A wanted minimum direct gap among crystals of space group Amm2

For 11 crystals of space group Amm2, a minimum direct gap of 1.47 eV is sought, within 0.08 eV. One candidate at a time is calculated, using r2SCAN in VASP. Values of mean nearest-neighbour distance from earlier calculations are available for all candidates. They are shown here.

| candidate | mean nearest-neighbour distance (Å) |
|---|---|
| TiSi3C4 | 1.9035 |
| Zn3CdSeS3 | 2.3886 |
| NaLiTa2Se6 | 2.4681 |
| K3Ta2NbB2O12 | 1.8407 |
| Be3CdSeS3 | 2.2134 |
| Ga3InAsP3 | 2.3914 |
| Mg2Cd2TeSeS2 | 2.5433 |
| NaLiMg2F6 | 1.9986 |
| Sr3ZrHfTiO9 | 2.1345 |
| MgZn2CdS4 | 2.3817 |
| ScCuSn2O6 | 2.0074 |

Earlier results for crystals of space group Amm2 show that those with a larger mean nearest-neighbour distance mostly have a smaller minimum direct gap. This is used to guide the choice. The search begins with MgZn2CdS4. It gives 2.42 eV. The result is too high. A larger mean nearest-neighbour distance is therefore sought. NaLiTa2Se6 is chosen (2.4681 Å), and it gives 1.49 eV. A value of 1.49 eV is found for NaLiTa2Se6. This meets 1.47 eV. All together, two runs were needed.